Among 14 films with (100) faces, a crystal with a work function of 4.0 eV, within 0.1 eV, is sought. Calculations with PBEsol in Quantum ESPRESSO are carried out for one candidate after another. The following table lists the candidates together with their mean nearest-neighbour distance, taken from earlier calculations.

```
candidate       crystal structure                   film  mean nearest-neighbour distance (Å)
CoNiSi4(100)                 Pmmn                  7.5 Å                               2.2977
TaNbN2(100)                  Imm2                  8.7 Å                               2.1050
CrO2(100)                       –  9 Å, O at the surface                               1.8238
NiAs2(100)                   Pnnm                  7.1 Å                               2.2804
Co3Pd(100)                   Imm2                  7.7 Å                               2.3827
PdF2(100)                P4_2/mnm                  7.2 Å                               2.0966
In4Au(100)                   C2/m                 12.3 Å                               2.8936
WMoSi4(100)                  C2/m                  7.8 Å                               2.5321
NiPtSi2(100)               Pmn2_1                  5.2 Å                               2.2871
HfSi(100)                    Pnma                 13.7 Å                               2.5471
HfCoNiSi2(100)              I-4m2                  3.7 Å                               2.2394
Al2CoCu(100)               Pmn2_1                  8.2 Å                               2.4125
Co2NiSi6(100)                Immm                  5.7 Å                               2.2847
W2MoSi6(100)                 Fmmm                  6.8 Å                               2.5382
```

Among films with (100) faces, a larger mean nearest-neighbour distance has mostly been found together with a smaller work function in earlier results, and the selection was guided accordingly.

For the first candidate, WMoSi4(100), a value of 4.5 eV is found.

With the result too high, HfSi(100) is taken next, as its mean nearest-neighbour distance of 2.5471 Å is larger. It gives 2.8 eV.

Since the value is too low, a candidate with a smaller mean nearest-neighbour distance is chosen. W2MoSi6(100) (2.5382 Å) gives 4.4 eV.

The search is concluded without a match. From the results obtained and the rule used to guide the search, the wanted crystal is expected to have a mean nearest-neighbour distance between 2.5382 Å and 2.5471 Å, but none of the untried candidates falls within this interval. The closest value found was that of W2MoSi6(100), 4.4 eV.